At which strain along [111] under uniaxial stress does the uniaxial stress of Cs2PdF6 (Fm-3m) reach -0.176 GPa, within 0.040 GPa? We answer this with PBEsol calculations in GPAW. We can run the calculation only at -2, -1, +1 and +2 %.

A first calculation at +1 % returns 0.143 GPa.

So far the value is too high. Given that more stretching needs more tensile stress, the search turns to -2 %, where the calculation yields -0.393 GPa.

The last two runs, joined by a straight line, point to roughly -0.8 %. We choose -1 %, the nearest available setting, and find -0.199 GPa.

With -0.199 GPa at -1 %, we reach the target. The search takes three runs in all.